Among 11 crystals that contain hafnium, I looked for one with a band gap of 4.96 eV, give or take 0.20 eV. Each candidate was calculated separately with PBE in CP2K. The atomic positions and cells were relaxed with PBEsol first, and the calculations here were run on those structures. The table lists the mean atomic mass of each candidate, which was known beforehand:

```
candidate              mean atomic mass (u)
HfTi3Si8 (C222)                          46
Hf2AgN3 (R-3m)                           84
Zr2HfTiO8 (C2/m)                         45
HfNb (C2/m)                             136
ZrHf (WC type)                          135
HfSi2O6 (C222)                           37
HfMn6Ge6 (P6/mmm)                        73
HfTaPb2O6 (P4/mmm)                       87
ZrHfTi2O8 (Pmmm)                         41
Li4Hf2SiGeO10 (P-4m2)                    36
Zr3HfSe8 (Amm2)                          90
```

The earlier results for crystals that contain hafnium point to a trend: a higher mean atomic mass mostly goes along with a smaller band gap. That's what guides the choice here.

I started with Zr2HfTiO8, which gives 2.48 eV. Too low. Moving to a lower mean atomic mass, the next candidate is Li4Hf2SiGeO10 (36 u), which gives 4.91 eV. This crystal fits 4.96 eV, which means the search is over after two runs.